This section determines the pressure at which NiH2O2 (P-3m1) has a lattice parameter a of 3.1389 Å, to within 0.0008 Å, using rev-vdW-DF2 calculations in VASP 6.6.1. Only a fixed set of settings could be run, namely 0, 0.5, 1 and 2 GPa.

A first run at 2 GPa resulted in 3.1274 Å.

It is known that pressure usually shortens the lattice parameters. Because the current value was too low, this pointed to 0.5 GPa as the next setting, and the run there gave 3.1389 Å. The result meets the target of 3.1389 Å within the tolerance, which ended the search after two runs.